# Picking a crystal by its elastic constant C44 from crystals that contain carbon

One of 12 crystals that contain carbon is wanted whose elastic constant C44 is 74 GPa within 6 GPa. The elastic constant C44 comes from PBEsol runs in the unnamed plane-wave code, one crystal per run.

Earlier calculations give the following formation energies for the candidates.

| candidate | structure | formation energy (eV/atom) |
|---|---|---|
| ScGa3C3 | P6_3/mmc | 0.0478 |
| TaNb3CN3 | P3m1 | -0.6354 |
| NbSi3C4 | P3m1 | -0.0487 |
| Zr3CN2 | P-3m1 | -1.6267 |
| LuIn3C3 | P6_3/mmc | 0.4910 |
| TiVC | P4/nmm | -0.5953 |
| ScIn3C3 | P6_3/mmc | 0.5247 |
| VSiC2 | R3m | 0.0840 |
| NbMo3CN3 | P3m1 | -0.6808 |
| Ti4C3N | Pm-3m | -1.2093 |
| ScTl3C3 | P6_3/mmc | 1.0285 |
| Si4SnC5 | P3m1 | 0.0450 |

Among crystals that contain carbon, a higher formation energy has mostly gone with a lower elastic constant C44 in earlier results, and the search uses this. First run: Si4SnC5, giving 123 GPa. The result is above the target. We move to a higher formation energy and take ScIn3C3 (0.5247 eV/atom), which gives 72 GPa. The crystal fits the target 74 GPa. The search is finished.